Choosing the share of Ca replaced by Sn that gives Ca2Ta2O7 (Fd-3m) a wanted lattice parameter a

At which share of Ca replaced by Sn does the lattice parameter a of Ca2Ta2O7 (Fd-3m) come to 10.473 Å, within 0.009 Å? This is answered with calculations in VASP 6.6.1, using PBEsol. Calculations are available only at 0, 25, 50, 75 and 100 %.

The first run is at 0 %. It gives 10.424 Å.

The first run was made at a setting at one end of the range, and its value was too low, so only settings on one side remain. The next run therefore uses 50 %, which gives 10.514 Å.

Drawing a straight line through the last two results gives about 27 % for the target. The nearest setting available is 25 %. It yields 10.468 Å.

This value is close enough to 10.473 Å. The search ends after three runs.